We want to know the biaxial strain in the (001) plane at which Ga2Se3 (Cc) has a density of 5.18 g/cm³, to within 0.01 g/cm³. The runs below were done with PBEsol in GPAW 26.7.0. Results can be looked up for the settings -2.25, -1.5, -0.75 and 0 %, but not for any intermediate setting.

Starting at -2.25 %, we obtain 5.31 g/cm³.

We know that stretching a crystal usually lowers its density. With the value too high, the next run uses -0.75 % and gives 5.17 g/cm³.

This is within the tolerance, so the search stops here.